### Screening crystals that contain hydrogen for a given bulk modulus

Among 12 crystals that contain hydrogen, which one has a bulk modulus of 47.18 GPa, within 2.00 GPa? SevenNet-0+D3(BJ) calculations in SevenNet are run for one candidate at a time.

Known formation energy, taken from earlier calculations, per candidate:

```
candidate      structure  formation energy (eV/atom)
NaPH4O5           P2_1/m                     −1.6910
PH2C8SF3             P-1                     −0.2700
CuPbH12N2O6          P-1                     −0.8082
CuSiH12N2O6          P-1                     −1.0653
CsRb3H4            Pm-3m                     −0.2555
Cs3RbH4            Pm-3m                     −0.2614
Na2AsPH8O10           Pm                     −1.5148
MgCdH4O4            C2/m                     −1.4675
CdH2O2                Cm                     −1.1362
NaMgHI2             P2/m                     −1.0111
SrCa2Ga3Ge3H3         R3                     −0.5187
Sc2H3Br3             R32                     −1.1744
```

For crystals that contain hydrogen, earlier results indicate that the bulk modulus is mostly lower where the formation energy is higher. The search uses this to decide which candidate to try.

1. Starting with Cs3RbH4 gives a bulk modulus of 15.61 GPa.
2. The result is below the target. CdH2O2 has a lower formation energy (−1.1362 eV/atom) and is tried next. It gives 60.30 GPa.
3. The last two results, joined by a straight line, point to a formation energy of about −0.8794 eV/atom. CuPbH12N2O6, at −0.8082 eV/atom, is the closest left. It gives 36.57 GPa.
4. A linear estimate from the last two results gives a formation energy of about −0.9549 eV/atom. The nearest candidate left is NaMgHI2 (−1.0111 eV/atom). Result: 29.87 GPa.
5. For NaMgHI2, the value moved the wrong way. The formation energy is not the only factor. The search goes on. To bring the value up, the next crystal needed a lower formation energy. I took CuSiH12N2O6, with −1.0653 eV/atom, and the result was 47.83 GPa.

This crystal meets the target. Done.